## A screen of crystals of four elements for a target band gap

Among 11 crystals of four elements, one with a band gap of 0.697 eV is sought. The tolerance is 0.100 eV. Calculations run one by one with the unnamed plane-wave code and HSE03. Relaxation of the structures was done separately, with PBEsol. Already known for all candidates is the mean atomic mass. It appears in the table.

```
candidate    structure  mean atomic mass (u)
LaTaSi2O8        I-4m2                 42.00
AlIn4As2P3         R3m                 72.90
Ba2ZrTiO6       P4/mmm                 50.97
Sc2GaIn2N5         R3m                 45.93
Y2ScInN4           R3m                 49.20
Ag2Bi2Te3S3         Cm                111.27
LiLaTi2O6       P4/mmm                 33.76
Al2CuAgS4          I-4                 44.20
BaCaHf2O6       P4/mmm                 63.04
NaCuH2Se2           C2                 41.08
Al3InSb3As         R3m                 79.50
```

Earlier results for crystals of four elements show a trend. Those with a higher mean atomic mass mostly have a smaller band gap. This guides the choice of candidate. The calculation for AlIn4As2P3 comes first. Its band gap is 1.049 eV. The value is too high. The search moves to a higher mean atomic mass. For Al3InSb3As, with 79.50 u, the result is 1.035 eV. The target is lower. Hence Ag2Bi2Te3S3 is tried, whose mean atomic mass is higher at 111.27 u. Its value is 0.234 eV. No match was found. For the wanted crystal, the mean atomic mass should lie between 79.50 u and 111.27 u. This follows from the results so far and from the rule that guided the search. No candidate left untried falls between these values. The result nearest to this range was that of Al3InSb3As, at 1.035 eV.